### Controlling the density of MoSnS4 (P-6m2) through the biaxial strain in the (0001) plane

Calculations with PBE+D3(BJ) in VASP 6.6.1 were used to establish the biaxial strain in the (0001) plane at which MoSnS4 (P-6m2) attained a density of 4.919 g/cm³, with a tolerance of 0.020 g/cm³. The grid of settings comprised -2, -1, 0, +1 and +2 % only.

Starting at +1 %, we obtained 4.801 g/cm³.

The run so far had given a value that was too low. The next setting, -1 %, was taken on the side indicated because stretching a crystal usually lowers its density. It yielded 4.963 g/cm³.

According to a linear estimate based on the last two runs, the target lay at about -0.5 %. The next run was therefore made at 0 %, giving 4.881 g/cm³.

Although the target of 4.919 g/cm³ fell between the results of the adjacent settings -1 % and 0 %, neither was within the tolerance. The nearest result was 4.881 g/cm³, obtained with 0 %. Interpolating linearly gave an estimate of about -0.5 % for the target.